A crystal with a wanted surface energy among films that contain tin

We are given 12 films that contain tin and need one with a surface energy of 1.284 J/m², to within 0.040 J/m². Candidates are calculated one by one using SevenNet-0 in SevenNet.

For each candidate, the mean nearest-neighbour distance from earlier calculations is listed here.

```
candidate       crystal structure    film  mean nearest-neighbour distance (Å)
Si2GeSnC2(010)                 Cm   3.4 Å                               1.9416
Sn2TeSe(11-20)               R-3m   4.3 Å                               2.8327
Ge2SnO6(001)                 C2/c   8.0 Å                               1.8230
Cd2SnO4(010)                 Pbam  10.0 Å                               2.1289
SnF2(001)                P4_12_12  10.6 Å                               2.1182
Ni2CuSn(100)                 Ama2   8.5 Å                               2.5392
TiSnS4(110)                  Imma   7.6 Å                               2.4115
GaCo2Sn(110)               P4/mmm   6.4 Å                               2.5079
NiSnSb2(11-20)                R3m   6.3 Å                               2.6246
GeSn(100)                    Fmmm  11.0 Å                               2.7474
Si3SnC2(11-20)               P3m1   3.5 Å                               1.9282
MgSnN2(11-20)               P-6m2   5.6 Å                               2.1159
```

Since earlier results for films that contain tin show that a larger mean nearest-neighbour distance mostly comes with a lower surface energy, the mean nearest-neighbour distance serves as a guide.

1. For GaCo2Sn(110), the first candidate, the result is 1.040 J/m².
2. To bring the value up, the next candidate has a smaller mean nearest-neighbour distance: TiSnS4(110) (2.4115 Å). It returns 0.260 J/m².
3. The value for TiSnS4(110) went the wrong way, which shows that mean nearest-neighbour distance alone does not decide the outcome. We go on. To bring the value up, the next candidate has a smaller mean nearest-neighbour distance: Ge2SnO6(001) (1.8230 Å). It returns 1.300 J/m².

That result matches the target of 1.284 J/m², and the search stops after three runs.